We look for a crystal with a Debye temperature of 309.5 K, allowing 4.0 K, among 16 crystals that contain palladium. One candidate at a time is calculated with EAM in LAMMPS 22 Jul 2025. Each candidate's mean atomic mass is known from the start and appears in the following table.

| candidate | mean atomic mass (u) |
|---|---|
| FeNiPd2 (P4/mmm) | 81.8 |
| Co5Pd (R32) | 66.8 |
| Ni3Pd (C2/m) | 70.6 |
| Co2Ni8PdPt (Pm) | 74.1 |
| Fe3Ni2Pd (C2/m) | 65.2 |
| Fe2PdPt (C2/m) | 103.3 |
| Ni2PdPt (R3m) | 104.7 |
| CuAgPd2 (C2/m) | 96.1 |
| FePd6Pt (Cmcm) | 111.2 |
| CoCuPdPt (Pmmm) | 106.0 |
| AgAu3Pd2 (C2/m) | 151.9 |
| Co3NiPd4 (R-3m) | 82.6 |
| FePd3 (Pmmm) | 93.8 |
| FeCoPd2 (Pmmm) | 81.9 |
| Co2Ni2CuPd3 (Pmm2) | 77.3 |
| Ni3Pd (P4/mmm) | 70.6 |

To choose among the candidates, we use what earlier results for crystals that contain palladium show: a higher mean atomic mass mostly comes with a lower Debye temperature.

The first calculation, for Co5Pd, gives a Debye temperature of 361.9 K.

That is too high, so the next candidate has a higher mean atomic mass: FePd3, with 93.8 u. It gives 311.1 K.

This crystal meets the target of 309.5 K, and the search stops after two runs.